## Selecting from crystals that contain oxygen by Fermi velocity

Target: a Fermi velocity of 1.635 ×10⁵ m/s, within 0.100 ×10⁵ m/s, among 9 crystals that contain oxygen. Candidates are run one by one with optB88-vdW in SIESTA. Candidates and their mean nearest-neighbour distance, known from earlier calculations:

| candidate | structure | mean nearest-neighbour distance (Å) |
|---|---|---|
| MnO | rock salt | 2.2144 |
| CsO2 | I4/mmm | 1.8939 |
| AuO2 | R-3m | 2.1468 |
| SrCuO2 | P4/mmm | 2.1449 |
| AuO2 | Fmmm | 2.0021 |
| IrO2 | fluorite | 2.1430 |
| In2CO | P3m1 | 2.2267 |
| CuO | P4_2/mmc | 1.9593 |
| FeO | P4_2/mmc | 1.9149 |

Earlier results show a pattern for crystals that contain oxygen. Those with a larger mean nearest-neighbour distance mostly also have a higher Fermi velocity, which guides the next pick.

For CsO2, the first candidate, the result is 0.957 ×10⁵ m/s.

Too low, so next is CuO, with its larger mean nearest-neighbour distance (1.9593 Å). It comes out at 2.975 ×10⁵ m/s.

A linear estimate gives a mean nearest-neighbour distance of about 1.9159 Å. The closest remaining candidate is FeO, at 1.9149 Å, with 1.626 ×10⁵ m/s.

FeO hits the target of 1.635 ×10⁵ m/s with 1.626 ×10⁵ m/s, after three runs.